**Finding the right biaxial strain in the (010) plane for a chosen volume per atom in TaCu (C2/m)**

The goal is a volume per atom of 15.191 Å³ for TaCu (C2/m), give or take 0.020 Å³. The question is what biaxial strain in the (010) plane gets there. We use MACE-MPA-0 calculations in MACE 0.3.16 to find out. Runs were possible at a fixed set of settings only. These were -1, 0, +1 and +2 %.

We start at 0 %. The result is 15.330 Å³. The current value is too high. Here the physics helps, since stretching a crystal usually gives it more volume. The next setting is therefore -1 %. It gives 15.199 Å³. That is within the tolerance, and the search ends.